## Locating the strain along [1-100] under uniaxial stress at which CaMg2Bi2 (P-3m1) reaches the wanted band gap

At which strain along [1-100] under uniaxial stress does the band gap of CaMg2Bi2 (P-3m1) come to 0.564 eV, within 0.005 eV? We answer this with PBE runs in Quantum ESPRESSO. We take structures that were relaxed beforehand with PBEsol, not with the method of these calculations. The setup allows runs at -1, -0.5, 0, +0.5 and +1 % and at no other settings.

At +0.5 % the calculation returns 0.514 eV. Below target, direction unknown. Second run at +1 %: 0.488 eV. Drawing a straight line through the last two points puts the target near -0.46 %. At -0.5 %, the nearest option, we obtain 0.561 eV. The result falls within the tolerance, and the search ends.